The biaxial strain in the (0001) plane at which SnS2 (R-3m) reaches a given strain normal to the plane

At what biaxial strain in the (0001) plane does the strain normal to the plane of SnS2 (R-3m) come to 0.850 %, within 0.200 %? This is answered by calculations with rVV10, carried out in the unnamed code. Calculations exist at -1.6, -0.8, +0.8 and +1.6 %. Settings in between were not run.

The search starts at +1.6 %, where the result is -1.578 %. Because a crystal that is stretched in a plane usually gets thinner across it, a value that is too low tells us which side to search next. The next setting is -0.8 %, with a result of 0.748 %. This meets the target of 0.850 % within the tolerance. The search took two runs in total.